To find the strain along [0001] under uniaxial stress at which InAlN2 (R3m) has a transverse strain of 0.159 % (within 0.040 %), I ran PBE calculations in VASP. We can run the calculations at -1.6, -0.8, +0.8 and +1.6 % and at no other setting.

The first run, at +0.8 %, gives -0.177 %.

So far the value is too low. The next setting follows from the fact that a crystal that is stretched in one direction usually shrinks across it, which points to -0.8 %. Its result is 0.186 %. That result is within the tolerance of the target, which ends the search.